**Debye temperature across crystals of three elements: progress toward a match**

We have been working through 11 crystals of three elements to find one with a Debye temperature of 277.3 K, within 9.0 K, by calculating the Debye temperature of each candidate in turn with PET-OMat-S in UPET 0.3.1. We started from the known mean atomic mass of all candidates, given in the table below.

```json
[
  {"candidate": "TaVW2", "structure": "P2/m", "mean atomic mass (u)": 150},
  {"candidate": "AlCo5Si4", "structure": "P4/mmm", "mean atomic mass (u)": 43},
  {"candidate": "Al2CoNi", "structure": "Pmm2", "mean atomic mass (u)": 43},
  {"candidate": "W4Mo3N7", "structure": "P3m1", "mean atomic mass (u)": 80},
  {"candidate": "Ta6AlNi", "structure": "Pm-3", "mean atomic mass (u)": 146},
  {"candidate": "YIn2N3", "structure": "P-3m1", "mean atomic mass (u)": 60},
  {"candidate": "CrMoC2", "structure": "R-3m", "mean atomic mass (u)": 43},
  {"candidate": "Sr2MgS3", "structure": "P-3m1", "mean atomic mass (u)": 49},
  {"candidate": "Ge2SnPb", "structure": "Cm", "mean atomic mass (u)": 118},
  {"candidate": "TaVO4", "structure": "Pmmm", "mean atomic mass (u)": 49},
  {"candidate": "In6AsP5", "structure": "P3m1", "mean atomic mass (u)": 77}
]
```

Earlier results for crystals of three elements show that those with a higher mean atomic mass mostly have a lower Debye temperature, and this was used to guide the choice of candidates.

1. The first candidate was AlCo5Si4, whose Debye temperature came out as 415.6 K.
2. This is too high, so we turned next to a crystal with a higher mean atomic mass, namely W4Mo3N7, whose mean atomic mass is 80 u. It gave 488.3 K.
3. Contrary to the trend we had relied on, W4Mo3N7 moved the result away from the target, which tells us that more than the mean atomic mass is at work. We went on with the search. With the value above the target, we moved to Ta6AlNi, whose mean atomic mass of 146 u is higher, and found 307.6 K.
4. Since the value lay above the target, the next candidate was TaVW2, which has a higher mean atomic mass of 150 u, and its calculation returned 276.5 K.

With this result the sought crystal had been found, and no further candidates were examined.